Among 13 crystals of three elements, one with a Debye temperature of 283.9 K, within 20.0 K, was sought. The Debye temperature was calculated for one candidate at a time with CP2K at the revPBE+D3(BJ) level.

The candidates are listed below together with their volume per atom, taken from earlier calculations.

\begin{tabular}{lr}
\hline
candidate & volume per atom (Å³) \\
\hline
AgTeSe2 (I4/mmm) & 22.543 \\
AlInO3 (R32) & 10.720 \\
MgCdO2 (P4/mmm) & 11.801 \\
CsPbBr3 (cubic perovskite) & 42.396 \\
Cd4Te3Se (P-43m) & 32.644 \\
Zn2SeS (P-4m2) & 20.725 \\
B3SbAs2 (Imm2) & 14.645 \\
ZnGeP2 (I-42d) & 19.431 \\
AlBSb2 (P-4m2) & 22.837 \\
Cd4TeSe3 (P-43m) & 29.753 \\
B3SbP2 (Imm2) & 12.976 \\
ZnSnP2 (I-42d) & 22.083 \\
AlIn2Sb3 (P3m1) & 32.451 \\
\hline
\end{tabular}

The selection is guided by earlier results for crystals of three elements, in which a larger volume per atom mostly went with a lower Debye temperature.

The calculations began with MgCdO2, whose Debye temperature came out as 512.5 K. Since the last result was too high, a candidate with a larger volume per atom was taken. For AgTeSe2 (22.543 Å³), 238.2 K was obtained. A linear estimate from the last two results indicated a volume per atom of about 20.753 Å³. The nearest remaining candidate, Zn2SeS (20.725 Å³), yielded 297.1 K. The target of 283.9 K is thus met within the tolerance, and the search is concluded after three runs.